We want to find the pressure at which GaAlSb2 (P-4m2) has a minimum direct gap of 0.465 eV, give or take 0.020 eV. To do so, we run calculations with PBE in VASP 6.6.1. The calculations can only be carried out at a fixed set of settings, namely 0, 1, 2 and 4 GPa.

A first calculation at 0 GPa yields 0.345 eV. The first run already used a setting at one end of the available range, and its result came out too low. That leaves only settings on one side to try, so the next run uses 1 GPa. It gives 0.454 eV. That result lies within the tolerance, and the search ends here, after two runs.